## Searching crystals of four elements for a target effective electron mass

This search asks which of 12 crystals of four elements has an effective electron mass of 1.31 mₑ to within 0.05 mₑ. Candidates are calculated one by one with PBEsol, using SIESTA. Before these calculations, all structures had been relaxed with PBE.

The table below lists the minimum direct gap of each candidate, taken from earlier calculations.

| candidate | minimum direct gap (eV) |
|---|---|
| Sc3InBN5 (R3m) | 1.52 |
| BaCaZr2O6 (P4/mmm) | 3.41 |
| Al2Cu2TeSe3 (C2) | 0.93 |
| SiGeSn2O8 (Immm) | 0.83 |
| Mg2SiSnAs4 (C2) | 0.82 |
| HfSnPb2O6 (R3m) | 2.87 |
| ZrHfTi2O8 (Pm) | 3.40 |
| BaSn2PbO6 (P4/mmm) | 1.06 |
| NaZr2BiO6 (P4mm) | 2.66 |
| Al3In2B3N8 (Pm) | 0.92 |
| SrHf2SnO6 (Pmm2) | 3.08 |
| ZrTiZn2O6 (C2/m) | 2.59 |

Earlier work on crystals of four elements shows that their effective electron masses mostly grow with their minimum direct gaps, so the minimum direct gap of a candidate is a fair guide to its effective electron mass.

First we calculate ZrTiZn2O6 and obtain 1.14 mₑ. Too low, so we pick a larger minimum direct gap. For SrHf2SnO6, with 3.08 eV, we get 1.31 mₑ. So this is the crystal that matches the target of 1.31 mₑ, and the search ends.